## Density across crystals that contain selenium: search for a target value

Goal: a density of 4.31 g/cm³ (tolerance 0.10 g/cm³) among 11 crystals that contain selenium. Method: r2SCAN+D3(BJ) in the unnamed plane-wave code, one candidate per run. For every candidate, the mean atomic mass was known beforehand. It is listed below.

| candidate | mean atomic mass (u) |
|---|---|
| AlGa2Tl3TeSe5 (Cm) | 109 |
| WMoTe2Se2 (P-6m2) | 115 |
| AlGa2Au3Se3S3 (Cm) | 91 |
| AlIn3Se4 (P1) | 86 |
| InSbTe2Se (R3m) | 114 |
| H2Se6C7 (P-1) | 37 |
| Sn2SeS3 (P-3m1) | 69 |
| AlAgSeS (R3m) | 61 |
| Zr3TiSe4S4 (Cm) | 64 |
| TiSeS (P6_3mc) | 53 |
| ZrTiSe2S2 (Cm) | 60 |

Earlier results for crystals that contain selenium link the two properties: a higher mean atomic mass mostly means a higher density. I pick the candidate accordingly.

My first calculation was for AlAgSeS. It gave 4.43 g/cm³. Since the value exceeds the target, I took ZrTiSe2S2, whose mean atomic mass is lower at 60 u. The result was 4.42 g/cm³. The result is above the target. Next came TiSeS, with a lower mean atomic mass of 53 u, which gave 4.24 g/cm³. This is the crystal the search was meant to find, and no further candidates need checking.